Search among crystals that contain selenium for a specified band gap

This search concerns 14 crystals that contain selenium, of which one with a band gap within 0.08 eV of 2.42 eV is to be found. Each candidate is evaluated separately in GPAW with HSE06@PBE. All structures were relaxed beforehand with PBE, and these geometries were kept for the present calculations.

The candidates and their previously known mean atomic masses are as follows.

| candidate | structure | mean atomic mass (u) |
|---|---|---|
| AlInHgSe2O2 | C2 | 76.0 |
| Zn4CdTe2Se2S | Cm | 81.9 |
| MgZn3SeS3 | Pm | 49.4 |
| MgZnCd2Te3Se | Pm | 97.0 |
| ZnSe | wurtzite | 72.2 |
| Mg4Zn4TeSe7 | Pm | 64.9 |
| Sb2As2Te5Se | Pm | 111.0 |
| Cd3Pb3Te3Se2S | Cm | 127.6 |
| Na2WSe4 | spinel | 78.0 |
| Mg2Cd2TeSe3 | Pmm2 | 79.7 |
| Cd3Pb3Te3SeS2 | Cm | 123.7 |
| Zn2SeS | Ima2 | 60.4 |
| Pb4TeSe3 | Pm-3m | 149.2 |
| Rb4SeS | P4/mmm | 75.5 |

Earlier results for crystals that contain selenium show that those with a higher mean atomic mass mostly have a smaller band gap. This is used to guide the choice of candidates. Sb2As2Te5Se was calculated first and yielded 0.63 eV. Being below the target, the result points to a lower mean atomic mass. For MgZn3SeS3 (mean atomic mass 49.4 u), the calculation gave 2.94 eV. A linear estimate from the last two points places the target near a mean atomic mass of 63.3 u. The closest remaining candidate is Mg4Zn4TeSe7, at 64.9 u, which yielded 1.88 eV. A straight line through the last two results put the target at a mean atomic mass of about 57.0 u. Of the remaining candidates, Zn2SeS came nearest (60.4 u) and gave 2.46 eV. This is within the tolerance of the target, so this crystal is the one sought, and the search was ended after four runs.